The target is a uniaxial stress of -3.0 GPa for InFeCo2 (Heusler), within 0.5 GPa. The setting to vary is the strain along [111] under uniaxial stress. Each run uses PBEsol in VASP. The available settings are -2, -1, +1 and +2 %, and no others.

We begin at +2 % and get 4.3 GPa. So far the value is too high. Since more stretching needs more tensile stress, we move to +1 %. The result is 2.3 GPa. Draw a straight line through the last two results. It meets the target near -1.6 %. So the next run is at -2 %, which gives -5.7 GPa. From the last two runs, a straight line puts the target at about -1.0 %. The nearest setting is -1 %. There we get -2.7 GPa. This meets the target -3.0 GPa. No further runs are needed.